# Selection of crystals that contain chlorine by Debye temperature

This memo describes a search among 12 crystals that contain chlorine for one with a Debye temperature of 171.4 K, within 6.0 K. Candidates are calculated one by one with PBEsol in Quantum ESPRESSO.

Known values of the mean atomic mass for the candidates are as follows.

\begin{tabular}{lrr}
\hline
candidate & structure & mean atomic mass (u) \\
\hline
CsCdCl3 & cubic perovskite & 70.33 \\
Na4BrCl3 & Pm-3m & 34.78 \\
Rb4Br3Cl & Pm-3m & 77.13 \\
Na2ICl & P4/mmm & 52.08 \\
CsK3Cl4 & Pm-3m & 49.00 \\
BaCl2 & fluorite & 69.41 \\
Ca2PCl & R-3m & 36.65 \\
Ba3SrCl8 & Pm-3m & 65.27 \\
CaCl2 & Pnnm & 36.99 \\
SrHCl & P4/nmm & 41.36 \\
BaSr3Cl8 & Pm-3m & 56.98 \\
Cs3RbCl4 & Im-3m & 78.25 \\
\hline
\end{tabular}

Earlier results for crystals that contain chlorine show that those with a higher mean atomic mass mostly have a lower Debye temperature. This guides the choice of the next candidate. The initial candidate is CaCl2, which gives 258.4 K. With the result too high, a candidate with a higher mean atomic mass is selected, namely BaSr3Cl8 at 56.98 u. It yields 225.3 K. To lower the result, the next crystal has a higher mean atomic mass: CsCdCl3, at 70.33 u. Its calculation gives 215.3 K. Since the result exceeds the target, the next candidate should have a higher mean atomic mass. This is Cs3RbCl4 (78.25 u), which gives 171.7 K. The crystal sought has thus been found after four runs.